The task: find the biaxial strain in the (100) plane at which the minimum direct gap of PbBiClO2 (Cmcm) comes to 2.86 eV, within 0.01 eV. The runs use HSE06@PBE in GPAW 26.7.0. All structures come from an earlier relaxation with PBEsol. Each run must use one of the listed settings. These are -3, -2, -1 and 0 %.

At 0 %, the first run gives 2.98 eV. Because the first run sat at the end of the range and came out too high, only one side can be searched. -2 % is tried next. It yields 2.88 eV. That step went the right way, but not far enough. So -3 %, further on, comes next. It gives 2.82 eV. At this point the search stops. Neither -3 % nor -2 % is within the tolerance, although 2.86 eV lies between their results. The two are neighbours. Closest is -2 %, with 2.88 eV. Interpolating linearly gives about -2.3 % for the target.